Candidates from crystals that contain nitrogen for a required volume per atom

Search over 11 crystals that contain nitrogen for a volume per atom of 11.34 Å³, to within 0.30 Å³. Calculations: r2SCAN in the unnamed code, one crystal at a time. Known mean atomic mass for all candidates:

```
candidate        mean atomic mass (u)
GaAl3N4 (P-43m)                    26
Si3Ge3N8 (P-6)                     30
Ga4P3N (Cm)                        48
B3AsN2 (P3m1)                      23
B4AsN3 (P-43m)                     20
Al2InN3 (P1)                       35
Ga3InN4 (P-4m2)                    48
Ge5CN8 (Pm)                        35
AlN (I-4m2)                        20
Ta3N (I4/mmm)                     139
GaN (Fmm2)                         42
```

Past results for crystals that contain nitrogen: where the mean atomic mass is higher, the volume per atom is mostly larger too. Choosing candidates on that basis.

Began with AlN and got 10.43 Å³. Too low, so next a crystal with a higher mean atomic mass: Si3Ge3N8 (mean atomic mass 30 u), which gives 11.31 Å³. This crystal meets the target of 11.34 Å³. Search ended after two runs.